Which of these 11 crystals that contain lead reaches a volume per atom of 17.6 Å³? A miss of up to 0.7 Å³ is allowed. We compute the volume per atom of one candidate after another, using PBE in GPAW.

The mean atomic mass of each candidate is known in advance. Here it is.

| candidate | mean atomic mass (u) |
|---|---|
| Pb6Te5O (C2/m) | 158.10 |
| Si2PbC3 (Imm2) | 49.90 |
| Pb2Bi (P6/mmm) | 207.79 |
| CaZr2PbO6 (P4/mmm) | 52.57 |
| Ti6GaPb (Pm-3) | 70.52 |
| Ca2MgGe2Pb (I-4) | 76.15 |
| Zn5Pb (R32) | 89.02 |
| SiGe6Pb (Amm2) | 83.88 |
| Nb6SnPb (Pm-3) | 110.42 |
| Ti2SnPb3O9 (P-3m1) | 65.34 |
| ZrCuPb2 (P4/nmm) | 142.29 |

Among crystals that contain lead, a higher mean atomic mass mostly goes with a larger volume per atom. We use this to choose the next candidate.

Our first choice is Zn5Pb. The calculation gives 19.5 Å³.

Too high. The next candidate should have a lower mean atomic mass. We take Ca2MgGe2Pb (76.15 u), which gives 28.9 Å³.

So Ca2MgGe2Pb moved us away from the target. The rule of thumb fails here, and the mean atomic mass is not the whole story. The search goes on. A lower mean atomic mass should bring the value down. So we try Si2PbC3, at 49.90 u. The result is 12.7 Å³.

The last two results, joined by a straight line, point to a mean atomic mass of roughly 57.84 u. Next: CaZr2PbO6 (52.57 u), result 14.3 Å³.

This is below the target. Next comes Ti6GaPb, whose mean atomic mass is higher: 70.52 u. It gives 17.5 Å³.

This is the crystal we were looking for.